### Search among gallium-doped crystals for a target maximum gap near the Fermi level

Among 11 gallium-doped crystals, one with a maximum gap near the Fermi level of 2.71 eV is sought. The tolerance is 0.10 eV. Calculations use PBEsol in the unnamed plane-wave code and cover one candidate per run.

The following table gives the distance to the site's neighbours of the candidates. These values come from earlier calculations.

| candidate | crystal structure | defect | mean distance to neighbours (Å) |
|---|---|---|---|
| CaTiGeO5 | C2/c | Ga-doped, cell of 32 atoms | 1.831 |
| ZnCd4Te4Se | I-4m2 | Ga-doped, cell of 50 atoms | 2.712 |
| MgSiP2 | I-42d | Ga-doped, cell of 64 atoms | 2.340 |
| Si5Ge6Sn | C2 | Ga-doped, cell of 48 atoms | 2.433 |
| AlN | wurtzite | Ga-doped, cell of 72 atoms | 1.942 |
| Mg2Zn4Te3S3 | Cm | Ga-doped, cell of 36 atoms | 2.524 |
| SiGe3O8 | C2/m | Ga-doped, cell of 48 atoms | 1.943 |
| CaGe2O5 | Pbam | Ga-doped, cell of 32 atoms | 1.921 |
| Rb2SnCl6 | Fm-3m | Ga-doped, cell of 36 atoms | 2.357 |
| TiNi4SiO8 | F-43m | Ga-doped, cell of 28 atoms | 1.997 |
| AlBiO3 | R3c | Ga-doped, cell of 40 atoms | 1.980 |

Earlier results for gallium-doped crystals show a trend. Those with a larger distance to the site's neighbours mostly have a smaller maximum gap near the Fermi level. This guides the choice of candidates.

Ga-doped ZnCd4Te4Se is calculated first. It gives 0.47 eV. The last result is too low. A crystal with a smaller distance to the site's neighbours is next. This is Ga-doped TiNi4SiO8, with a distance to the site's neighbours of 1.997 Å. It gives 0.80 eV. Too low. The next pick is Ga-doped CaTiGeO5, whose distance to the site's neighbours is smaller, at 1.831 Å. It gives 2.77 eV. The tolerance is met. This crystal is the result of the search.